### BaS (rock salt): the pressure that gives a chosen minimum direct gap

Search over pressure for BaS (rock salt). Target minimum direct gap: 1.93 eV within 0.01 eV. Each run is a PBEsol calculation in VASP. The available settings are 0, 2, 4 and 6 GPa. No others can be run.

First setting 0 GPa. The value comes out as 2.13 eV. Run one was at an extreme setting. The value was above the target. Only one direction is left to search. 4 GPa was tried next. Result: 1.93 eV. The value is within the tolerance. The target was 1.93 eV. Runs made: two runs.